Search over biaxial strain in the (11-20) plane for a chosen mean nearest-neighbour distance of CuRh2N2Cl2 (R3m)

Using PBEsol in VASP, I search for the biaxial strain in the (11-20) plane that gives CuRh2N2Cl2 (R3m) a mean nearest-neighbour distance of 2.0590 Å, with a tolerance of 0.0010 Å. The available settings are 0, +0.75, +1.5 and +2.25 %. I cannot run the calculation at any other value.

Starting at 0 %, I get 2.0526 Å.
At this point the result was too low. It is known that stretching a crystal usually moves its atoms apart, so the next run used +0.75 % and gave 2.0587 Å.
The search is complete after two runs, as the result falls within the tolerance.